The pressure is sought at which Ga2AsP (P3m1) has a band gap of 1.70 eV (tolerance 0.01 eV). Runs are done with HSE06@PBE in GPAW 26.7.0. All structures were first relaxed with PBEsol and then used as input. The search is confined to 0, 1.5, 3 and 4.5 GPa, since runs are possible at these settings only.

At 0 GPa, the first calculation yields 1.62 eV. Setting 1.5 GPa was chosen next. The first run, at the end of the available range, had given a value below the target, which leaves only settings on one side. The run with 1.5 GPa gives 1.68 eV. Not far enough yet. At 3 GPa, further along, the value is 1.74 eV. Outcome: no setting found. The results for the neighbouring settings 1.5 GPa and 3 GPa enclose the target, 1.70 eV, but each lies outside the tolerance. Of the two, 1.5 GPa comes closest with 1.68 eV, and interpolating linearly gives the target at roughly 2.0 GPa.